## A worked example: biaxial strain in the (001) plane and the strain normal to the plane of GeO2 (rutile)

Our question: at what biaxial strain in the (001) plane does the strain normal to the plane of GeO2 (rutile) reach 1.344 %, within 0.100 %? We answer it with PET-OMat-S calculations in UPET. Our choice is limited to -2, -1, +1 and +2 %. Any other setting is outside what we can compute.

The first run is at +1 %. It gives -0.572 %.

Physics tells us that a crystal that is stretched in a plane usually gets thinner across it. The value is too low, so we step to -2 %. The result is 1.302 %. The search ends here. 1.302 % at -2 % meets the target of 1.344 %.